We search 13 point defects in crystals that contain arsenic for one with a change in volume per atom of 1.0 % within 0.1 %, calculating change in volume per atom with r2SCAN in VASP 6.6.1 for one candidate at a time. For each candidate, the distance to the site's neighbours is available from earlier calculations and is given in the table below.

| candidate | crystal structure | defect | mean distance to neighbours (Å) |
|---|---|---|---|
| Al4SbAs2N | Pmm2 | Si-doped, cell of 32 atoms | 2.377 |
| BAs | zinc blende | P-doped, cell of 54 atoms | 1.995 |
| GaB2As3 | P3m1 | Zn-doped, cell of 48 atoms | 2.325 |
| AlInAs2 | R3m | 25% Sn | 2.784 |
| Al2In5Sb2As5 | R3m | 25% Si | 2.556 |
| MgSiAs2 | I-42d | P-doped, cell of 32 atoms | 2.415 |
| Al2GaAs3 | Imm2 | Be-doped, cell of 30 atoms | 2.291 |
| Al2Ga4As3P3 | P3m1 | Ge-doped, cell of 36 atoms | 2.436 |
| GaCdPd10As2 | Pmmm | 10% Ag | 2.658 |
| AlAs | zinc blende | 6.25% Sn | 2.672 |
| AlGa2Sb2As | Imm2 | Se-doped, cell of 30 atoms | 2.595 |
| Al3Ga3Sb4As2 | Cm | Sn-doped, cell of 24 atoms | 2.625 |
| Ga3In2As5 | Cm | 25% Ge | 2.522 |

Candidates are ordered using a trend found earlier for point defects in crystals that contain arsenic, in which a larger distance to the site's neighbours mostly goes with a larger change in volume per atom.

Initial candidate: Se-doped AlGa2Sb2As, with −0.1 %. The last value lies below the target. Moving to a larger distance to the site's neighbours, AlAs with 6.25% Sn (2.672 Å) is calculated, and 1.8 % is obtained. From a linear fit to the last two results, the target corresponds to a distance to the site's neighbours near 2.640 Å. Sn-doped Al3Ga3Sb4As2, at 2.625 Å, is calculated next: −0.1 %. The value falls short of the target. GaCdPd10As2 with 10% Ag, whose distance to the site's neighbours is larger at 2.658 Å, is calculated next. It gives 1.4 %. The search concludes with a negative result. From the values obtained and the guiding rule, the distance to the site's neighbours of the sought crystal is bounded by 2.625 Å and 2.658 Å. No untried candidate falls between these bounds. The closest result, 1.4 %, was obtained for GaCdPd10As2 with 10% Ag, after four runs in total.